## Selection of a crystal with a chosen maximum zone-centre phonon frequency without LO shift from crystals of four elements

Which of 13 crystals of four elements has a maximum zone-centre phonon frequency without LO shift of 526.77 cm⁻¹, within 20.00 cm⁻¹? The maximum zone-centre phonon frequency without LO shift is calculated with PET-OMat-S in UPET, one candidate at a time. For each candidate, the bulk modulus is already available from previous calculations.

| candidate | structure | bulk modulus (GPa) |
|---|---|---|
| CaZrNi6B | P4mm | 147 |
| AlGa2In2As5 | Cm | 55 |
| Li2NbBiO6 | R-3 | 120 |
| CsPbI2Cl | Pmmm | 14 |
| TaCoAgRu | Pmmm | 201 |
| Zn3Hg3SeS5 | P3m1 | 55 |
| ZrTi3Si3Ge | Pm | 138 |
| Sc3CoBC3 | Cm | 164 |
| Al6CoNi4Pt | P4/mmm | 165 |
| Zr2Hf2NbN5 | R-3m | 248 |
| ScAl2GaN4 | P4mm | 210 |
| HfTaCrN3 | P3m1 | 264 |
| NiCuAg2Sn2 | Immm | 81 |

Among crystals of four elements, a higher bulk modulus has mostly gone with a higher maximum zone-centre phonon frequency without LO shift in earlier results. The choice of candidates follows this. Starting with TaCoAgRu, the result is 243.01 cm⁻¹. The value lies below the target. Next comes Zr2Hf2NbN5, which has a higher bulk modulus, namely 248 GPa, and gives 531.25 cm⁻¹. This crystal is the one sought, and the search ends.